## Crystals of three elements: selection by maximum atomic spin moment

Among 12 crystals of three elements, a crystal with a maximum atomic spin moment of 4.2 μB, to within 0.2 μB, was sought. Candidates were calculated one after another with PBE+U, using VASP.

Earlier calculations had already provided the volume per atom for each candidate, as shown below.

```
candidate   structure  volume per atom (Å³)
LaNiO3           R-3c                  11.7
Gd13Mg7Co4        R3m                  26.2
V2SiO5         Cmc2_1                  11.0
GdGaPt           Pnma                  20.3
Rb5FeO4        Pmn2_1                  23.4
V2Fe4O9        P2_1/c                  11.7
V2CoO5             Cc                  10.6
VAsO5          P2_1/c                  13.9
CrAg2F5          C2/c                  14.6
Al2FeF9         P-3m1                  12.9
KV4O8              Cm                  11.8
EuMnSi           Pnma                  22.9
```

Among crystals of three elements, a larger volume per atom had been found mostly to go with a larger maximum atomic spin moment in earlier results. The search made use of this trend.

1. For V2CoO5, the first candidate, the calculated maximum atomic spin moment was 2.7 μB.
2. Being too low, the result led to the choice of VAsO5, a crystal with a larger volume per atom of 13.9 Å³, which yielded 0.0 μB.
3. For VAsO5, the result moved in the wrong direction, so the volume per atom alone did not determine the outcome. To raise the result, a candidate with a larger volume per atom was selected, namely Rb5FeO4 (23.4 Å³). It gave 4.2 μB.

This crystal satisfied the requirement of 4.2 μB, and the search closed after three runs.